**Looking among crystals that contain silicon for one with the wanted bulk modulus**

The question here is which of 12 crystals that contain silicon has a bulk modulus of 148.52 GPa, within 5.00 GPa. The bulk modulus is calculated with PET-OMat-S in UPET, one candidate at a time.

Here is the volume per atom of each candidate, as known from earlier calculations:

<table>
<tr><th>candidate</th><th>structure</th><th>volume per atom (Å³)</th></tr>
<tr><td>Co2PdIrSi4</td><td>Pm</td><td>13.179</td></tr>
<tr><td>Co2Ag2Si3Ge</td><td>Pm</td><td>14.671</td></tr>
<tr><td>Ni2RuSi6</td><td>Immm</td><td>13.913</td></tr>
<tr><td>ZrNb2IrSi4</td><td>Pm</td><td>15.697</td></tr>
<tr><td>Sc3AlSi</td><td>Pm-3m</td><td>24.665</td></tr>
<tr><td>V2SiN</td><td>P4/mmm</td><td>11.848</td></tr>
<tr><td>SrSi2</td><td>CdI2 type</td><td>23.585</td></tr>
<tr><td>CoNi2Si3Ge3</td><td>I-4m2</td><td>14.230</td></tr>
<tr><td>YSi2</td><td>P6/mmm</td><td>19.138</td></tr>
<tr><td>CoPtRuSi6</td><td>P-3m1</td><td>14.771</td></tr>
<tr><td>NbNiWSi6</td><td>I4mm</td><td>13.668</td></tr>
<tr><td>Si8Ge3C5</td><td>Cm</td><td>13.893</td></tr>
</table>

The choice was guided by earlier results for crystals that contain silicon, where those with a larger volume per atom mostly had a lower bulk modulus.

Starting with Si8Ge3C5, the result was 128.35 GPa.

That is too low, so the next candidate has a smaller volume per atom: Co2PdIrSi4, with 13.179 Å³. It gave 176.46 GPa.

Too high, so the search moved to a larger volume per atom. The next candidate, NbNiWSi6 with 13.668 Å³, gave 176.02 GPa.

To answer your question: we did not find a match. The rule guiding the search, together with what we have computed, puts the volume per atom of the wanted crystal somewhere from 13.668 Å³ to 13.893 Å³. None of the candidates we have not yet tried lies in that window. The nearest result was that of Si8Ge3C5, with 128.35 GPa.